The search covers 12 crystals that contain magnesium for a volume per atom of 32.794 Å³, within 0.900 Å³. Each candidate is run separately with optPBE-vdW in VASP. Known mean atomic mass of the candidates:

```
candidate	structure	mean atomic mass (u)
MgO	rock salt	20.2
MgBe4CdTe6	P3	78.2
Mg2TaN3	C2/m	45.3
Mg2GeSnO6	R3	33.6
MgGeO3	R-3	29.0
MgCuAgSiSe4	I-4	67.5
Mg2ZnCdO4	P3m1	36.3
MgZnTe2	P3m1	86.2
MgCdSe2	R3m	73.7
Mg4BeCdTe6	Cm	82.0
Mg5CdTe6	P31m	83.3
Mg3Be2CdTe6	Cm	80.7
```

Among crystals that contain magnesium, those whose mean atomic mass is higher have mostly shown a larger volume per atom in earlier results. The search uses this as a guide.

First up is Mg2TaN3, at 10.605 Å³.

To go up, the next choice is MgZnTe2, whose mean atomic mass of 86.2 u is higher. It gives 32.261 Å³.

This crystal fits the target, so the search stops here.